Runs with PBE in SIESTA are used to determine the pressure at which CrCd2O4 (I4/mmm) has a maximum atomic spin moment of 1.760 μB, within 0.005 μB. Calculations are available only at 0, 5, 10 and 15 GPa.

The initial calculation, at 15 GPa, returns 1.666 μB.

With the first result too low at an end of the range, only one side of the settings was left to try. Setting 5 GPa came next and yielded 1.734 μB.

The last two runs, joined by a straight line, reach the target at approximately 1.2 GPa. The next run is therefore at 0 GPa, which gives 1.762 μB.

This meets the target within the tolerance, so the search is complete after three runs.